Among 14 point defects in crystals that contain tungsten, I wanted one with a substitution energy of 2.12 eV, to within 0.20 eV. The substitution energy was calculated with PBE+D3(BJ) in VASP 6.6.1 for one candidate at a time.

Earlier calculations already give the change in volume per atom for all candidates. Here they are:

| candidate | crystal structure | defect | change in volume (%) |
|---|---|---|---|
| VW2MoS8 | Pmm2 | Al-doped, cell of 24 atoms | 1.13 |
| WMo3S8 | Pmm2 | In-doped, cell of 24 atoms | 3.53 |
| WSeS | P6_3mc | Br-doped, cell of 24 atoms | 0.18 |
| WMoSe4 | P-6m2 | Cl-doped, −1.6% biaxial strain in the (0001) plane, cell of 24 atoms | -0.27 |
| NbWTe2Se2 | P3m1 | I-doped, cell of 24 atoms | 0.49 |
| NbWSe3S | P3m1 | Ta-doped, cell of 24 atoms | 0.95 |
| W2Mo2SeS7 | P3m1 | Te-doped, cell of 48 atoms | 1.54 |
| WMoSe2S2 | P3m1 | Bi-doped, cell of 36 atoms | 1.31 |
| W3MoSe5S3 | P3m1 | I-doped, cell of 36 atoms | 1.07 |
| TaWSe2S2 | P3m1 | Bi-doped, cell of 36 atoms | 2.58 |
| WMo3TeS7 | P3m1 | V-doped, cell of 36 atoms | -0.56 |
| W4Se7S | P3m1 | Mo-doped, cell of 36 atoms | -0.03 |
| W3MoTe4Se4 | Pmm2 | Bi-doped, cell of 24 atoms | 0.29 |
| NbWSe4 | P-6m2 | Ga-doped, cell of 24 atoms | 2.34 |

Among point defects in crystals that contain tungsten, a larger change in volume per atom has mostly gone with a higher substitution energy in earlier results, so I let that guide which candidate to try.

First candidate: In-doped WMo3S8, with 5.59 eV.

Above the target, so I went to a smaller change in volume per atom. Bi-doped WMoSe2S2 (1.31 %) gives 2.06 eV.

That is close enough to 2.12 eV, so the search ends with this crystal.